At what pressure does ZnSiN2 (R3m) reach a minimum direct gap of 0.93 eV, within 0.02 eV? I addressed this with a series of PBEsol+D3 calculations in SIESTA 5.4.2. Calculations can be carried out only at the following settings: 0, 3, 6 and 9 GPa.

My first run used 0 GPa and gave a value of 0.88 eV. My first run, at an end of the range of settings, fell short of the target. With every remaining setting on one side of it, I continued with 6 GPa and obtained 1.04 eV. The last two runs, joined by a straight line, point to about 1.9 GPa. At 3 GPa, the closest available setting, I obtained 0.96 eV. No available setting reached the target. The neighbouring settings 0 GPa and 3 GPa gave results on either side of 0.93 eV, but neither fell within the tolerance. The closer of the two was 3 GPa, with 0.96 eV, and a linear interpolation between them places the target at about 1.9 GPa.